The goal is a lattice parameter c of 13.70 Å for KSn2Cl5 (I4/mcm), give or take 0.07 Å. The question is what pressure gets there. We use PBE calculations in VASP 6.6.1 to find out. Runs were possible at a fixed set of settings only. These were 0, 1, 2 and 4 GPa.

We start at 0 GPa. The result is 14.39 Å. The search tries 1 GPa next and gets 13.88 Å. The reason for this choice is simple. The value was too high, and pressure usually shortens the lattice parameters. This is closer, but not there yet. We push on to 4 GPa and get 13.04 Å. A straight line through the last two runs hits the target at about 1.6 GPa. The nearest available setting is 2 GPa. It gives 13.53 Å. The search ends without a match. The target of 13.70 Å lies between the results for 1 GPa and 2 GPa, two neighbouring settings. Neither result is within the tolerance. The closest is 2 GPa, with 13.53 Å. A straight line between the two results reaches the target at about 1.5 GPa.

All of these runs are collected in the table below. They appear in the order they were made.

| pressure (GPa) | c (Å) |
|---|---|
| 0 | 14.39 |
| 1 | 13.88 |
| 4 | 13.04 |
| 2 | 13.53 |